For SrMgH4 (Cmc2_1) I look for the pressure that brings the band gap to 2.455 eV within 0.030 eV. The runs are PBEsol calculations done in Quantum ESPRESSO 7.5. The structures used here had been relaxed beforehand with PBE, not with the method of the calculations themselves. Calculations can be done at 0, 2, 4 and 6 GPa and at no other settings.

Beginning with 4 GPa, I get 2.271 eV. This lies too low, but from one point I cannot tell which way the setting should move. A second run at 0 GPa gives 2.508 eV. With the target enclosed by the runs at 0 GPa and 4 GPa, I take 2 GPa from the interval between them and obtain 2.380 eV. I end the search without a match. Between 0 GPa and 2 GPa, two neighbouring settings, the result passes 2.455 eV, yet both fall outside the tolerance. Of the two, 0 GPa comes closest with 2.508 eV. Interpolating linearly, I place the target at about 0.8 GPa.